## Matching a desired band gap within crystals that contain sulfur

Using GPAW 26.7.0 at the HSE06@PBE level, we calculate the band gap of 13 crystals that contain sulfur one at a time until a value of 2.66 eV, within 0.10 eV, is found. The geometries used here were obtained from earlier relaxations with PBE.

The mean atomic mass, already known for every candidate, is listed below.

```json
[
  {"candidate": "MgSnPb4Se5S", "structure": "Pm", "mean atomic mass (u)": 116.56},
  {"candidate": "CdPbTeS", "structure": "R3m", "mean atomic mass (u)": 119.82},
  {"candidate": "Zn4TeSe2S", "structure": "Aem2", "mean atomic mass (u)": 72.39},
  {"candidate": "BaCaSO", "structure": "R3m", "mean atomic mass (u)": 56.37},
  {"candidate": "InS", "structure": "Pnnm", "mean atomic mass (u)": 73.44},
  {"candidate": "In3SbS4", "structure": "I-43m", "mean atomic mass (u)": 74.31},
  {"candidate": "CaSO3", "structure": "Pnma", "mean atomic mass (u)": 24.03},
  {"candidate": "Ga2Te2S", "structure": "Cc", "mean atomic mass (u)": 85.34},
  {"candidate": "CaBeS4", "structure": "P2_1/c", "mean atomic mass (u)": 29.56},
  {"candidate": "MgCd5Te3Se2S", "structure": "Cm", "mean atomic mass (u)": 96.60},
  {"candidate": "Zn7HgSeS7", "structure": "Pm", "mean atomic mass (u)": 60.10},
  {"candidate": "Mg6Te3Se2S", "structure": "Cm", "mean atomic mass (u)": 59.89},
  {"candidate": "K3SI", "structure": "R3", "mean atomic mass (u)": 55.25}
]
```

Among crystals that contain sulfur, previous calculations show that a higher mean atomic mass generally accompanies a smaller band gap. The selection is informed by this correlation. MgSnPb4Se5S is calculated first and gives 0.45 eV. The result is below the target, so Zn4TeSe2S, with a lower mean atomic mass of 72.39 u, is calculated next and gives 2.04 eV. A linear estimate based on the two latest results gives a mean atomic mass of about 55.17 u. The closest remaining crystal, K3SI (55.25 u), yields 2.71 eV. This crystal thus satisfies the target, and the search ends after three runs in total.